**ScInN2 (R-3m): finding the share of In replaced by Ga that gives the wanted volume per atom**

The question here is which share of In replaced by Ga gives ScInN2 (R-3m) a volume per atom of 10.2 Å³, within 0.1 Å³. I calculated it with PBEsol in the unnamed plane-wave code. Runs are possible at 0, 33.3, 66.7 and 100 % and at no other settings.

I began with 33.3 % and got 11.3 Å³. Since the result is too high and I could not yet tell which way to move, I tried 100 %: 10.3 Å³. This meets the target of 10.2 Å³ within the tolerance, and I stopped after two runs.